Using PBEsol in VASP, the biaxial strain in the (010) plane is varied until the minimum direct gap of AlInO3 (Cm) lies within 0.01 eV of 2.02 eV. Only the settings -0.8, 0, +0.8 and +1.6 % were available for the runs.

Starting at 0 %, the calculation gives 2.10 eV. A second run at +1.6 % is needed, because the value is too high and one point alone does not show the direction. It gives 1.93 eV. A straight line through the last two runs reaches the target at about +0.75 %. The nearest available setting is +0.8 %, which gives 2.02 eV. Here the target of 2.02 eV is met within the tolerance, after three runs in total.